At what pressure does BaNaTiBiO6 (F-43m) attain a mean nearest-neighbour distance of 2.1432 Å, to within 0.0030 Å? Calculations with CHGNet 0.3.0 in the chgnet package are used to answer this. Within this study, a crystal can be evaluated at 0, 3, 6 and 12 GPa only.

The initial setting is 0 GPa. This gives 2.1746 Å.

The result up to this point is too high. Given that pressure usually brings the atoms closer together, the setting 6 GPa is examined next. It gives 2.1452 Å. This is within the tolerance around the target, and no further runs are needed. The search required two runs in total.